We sought the biaxial strain in the (0001) plane at which the in-plane stress of Ti3Co3SiGe2 (P-6) reaches -3.78 GPa, within 0.30 GPa, using SevenNet-0 calculations in SevenNet 0.13.0. Only the settings -2, -1, +1 and +2 % are accessible in the present set of runs.

We started at +2 %, which gives 2.47 GPa. At this stage the result was too high. It is known that more stretching needs more tensile stress, so -1 % was chosen next, giving -1.68 GPa. At -2 %, the setting closest to the linear estimate of -2.5 %, the result is -3.73 GPa. The result agrees with the target of -3.78 GPa within the tolerance, so the search stopped here.

In the following table, the runs are collected in the order in which they were carried out.

| strain (%) | in-plane stress (GPa) |
|---|---|
| 2 | 2.47 |
| -1 | -1.68 |
| -2 | -3.73 |